Biaxial strain in the (0001) plane at which TiCo6Mo (P-6m2) attains the wanted in-plane stress

At which biaxial strain in the (0001) plane does the in-plane stress of TiCo6Mo (P-6m2) come to 12.311 GPa, within 1.000 GPa? This is answered by r2SCAN calculations carried out in the unnamed plane-wave code. Runs are restricted to -2.4, -1.2, +1.2 and +2.4 %, and no other settings can be used.

The first run, at −1.2 %, gives −7.143 GPa. It is known that more stretching needs more tensile stress. With the current value too low, +2.4 % was therefore chosen next, and 11.641 GPa was obtained. The target of 12.311 GPa is thus met within the tolerance, and the search is concluded after two runs.